# Setting the band gap of MoS2 (P6_3/mmc) by biaxial strain in the (0001) plane

For MoS2 (P6_3/mmc), we look for the biaxial strain in the (0001) plane that brings the band gap to 0.87 eV, to within 0.02 eV, using G0W0@LDA calculations in ABINIT 10.8.3. Structure relaxation was done separately, with PBE+D3(BJ), ahead of the calculations reported here. Runs can be done only at 0, +1.2, +2.4 and +3.6 %, and at no other settings.

The search opens with a run at 0 %. The result is 1.24 eV.

Run one used an extreme setting, and its value was too high. That leaves settings on one side only, and +2.4 % comes next, giving 1.06 eV.

The result moved toward the target without reaching it, so +3.6 % comes next. It gives 0.87 eV.

Close enough to 0.87 eV, so no further runs are needed.